We look among 9 crystals with the zinc-blende structure for one with a mean nearest-neighbour distance of 2.6463 Å, to within 0.0100 Å. Each candidate is calculated separately with r2SCAN+D3(BJ)-ATM+SOC in the unnamed code. The mean atomic mass is already known for every candidate and is listed below.

```
candidate  mean atomic mass (u)
InP                          73
ZnSe                         72
ZnS                          49
GaSb                         96
InSb                        118
ZnTe                         96
InAs                         95
AlSb                         74
ZnO                          41
```

We rely on a trend seen earlier for crystals with the zinc-blende structure: where the mean atomic mass is higher, the mean nearest-neighbour distance is mostly larger as well. This helps decide which candidate comes next.

The calculation for InSb, our first candidate, returns 2.8266 Å. To bring the value down toward the target, we try a lower mean atomic mass. GaSb, at 96 u, gives 2.6439 Å. This crystal falls within the tolerance of the target, so the search ends with it.